I search for the biaxial strain in the (001) plane at which the band gap of Ge2SiN4 (Cc) comes to 3.5 eV, accepting a deviation of 0.1 eV. Each run is an HSE06@PBE calculation in GPAW 26.7.0. I did not relax the structures again, as this had been done beforehand with PBEsol. Runs are only possible at -2.4, -1.2, 0, +1.2 and +2.4 %.

Starting at -1.2 %, I get 4.3 eV. The value is above the target. To learn which direction lowers it, I run a second point at +1.2 % and get 3.8 eV. The straight line through the last two runs crosses the target at about +2.6 %. I therefore calculate at +2.4 %, the nearest setting, which yields 3.5 eV. I am now within the tolerance of the target and stop after three runs.